Aim: to find which of 11 crystals that contain carbon has a mean nearest-neighbour distance of 2.22 Å, within 0.02 Å. The mean nearest-neighbour distance is calculated with PBEsol in GPAW, one candidate at a time. For each candidate the mean atomic mass is known in advance. The table gives these values.

| candidate | structure | mean atomic mass (u) |
|---|---|---|
| SiPbC2 | P-4m2 | 64.8 |
| Li2AlGaC2 | P-4m2 | 22.4 |
| Cu6SeC | P-6m2 | 59.0 |
| ZrSi3Ge3C | Pmm2 | 50.7 |
| Zr3CN2 | C2/m | 52.3 |
| HfSi4C5 | P3m1 | 35.1 |
| Co2C | Pnnm | 43.3 |
| Ta3C2 | P6_3/mmc | 113.4 |
| Y6AlGaC2 | Fm-3m | 65.4 |
| NaC | I4_1/acd | 17.5 |
| Ge2Sn3C | I-4m2 | 85.6 |

For crystals that contain carbon, previous results show that the mean nearest-neighbour distance is mostly larger where the mean atomic mass is higher. The next candidate is chosen with this in mind.

First to be calculated is HfSi4C5, with 1.92 Å. Too low. Moving to a higher mean atomic mass, the search takes Y6AlGaC2, whose mean atomic mass is 65.4 u, and obtains 2.61 Å. The last two results, taken on a straight line, point to a mean atomic mass of about 48.3 u. The next candidate is therefore ZrSi3Ge3C (50.7 u), giving 2.18 Å. Linear estimate from the last two results: a mean atomic mass of about 52.1 u. The closest candidate left is Zr3CN2, at 52.3 u, which gives 2.28 Å. Search concluded without a match. On the results so far and the selection rule, the sought crystal should have a mean atomic mass between 50.7 u and 52.3 u, yet none of the remaining candidates falls within that interval. The closest value obtained was that of ZrSi3Ge3C, at 2.18 Å.